Here the strain along [110] under uniaxial stress is varied until the volume per atom of GaSb (zinc blende) comes to 29.89 Å³, allowing 0.02 Å³ either way. Each run is a PBE calculation in GPAW. Only the following settings can be run: -1.5, -0.75, 0, +0.75 and +1.5 %.

The first calculation is at 0 % and yields 29.94 Å³. Here it helps to recall that stretching a crystal usually gives it more volume. The value is currently too high, so the next run uses -0.75 % and gives 29.83 Å³. No setting hits the target. The target of 29.89 Å³ lies between the results for -0.75 % and 0 %, which are neighbouring settings, but neither result is within tolerance. The closest is 0 %, with 29.94 Å³. A straight line between the two results reaches the target at about -0.34 %.